The target is an effective electron mass of 0.219 mₑ for Bi2S3 (single layer), with a tolerance of 0.006 mₑ. We vary the biaxial strain in its plane and calculate each setting with PBEsol in the unnamed code. For this question the available settings are -1, 0, +1 and +2 %. Intermediate values cannot be run.

Our starting point is 0 %, which gives 0.253 mₑ. This is too high, and one run does not tell us which way to go, so a second run is made at +1 %. It gives 0.219 mₑ. The run at +1 %, with 0.219 mₑ, is within tolerance, so +1 % is the answer. In total we needed two runs.